To find the biaxial strain in the (010) plane at which the mean nearest-neighbour distance of GaAl3N4 (Pm) is 1.877 Å, within 0.002 Å, I ran a series of calculations with MACE-MPA-0+D3(BJ) in MACE 0.3.16. Bear in mind that the calculations can be set up at -2, -1, 0, +1 and +2 % and at no other settings.

To begin with I tried 0 %, which gave 1.896 Å. The value so far was too high, and since stretching a crystal usually moves its atoms apart, the next setting had to lie on the side that corrects this. I chose -2 %, which gave 1.878 Å. Since this lies within the tolerance, the search was complete after two runs.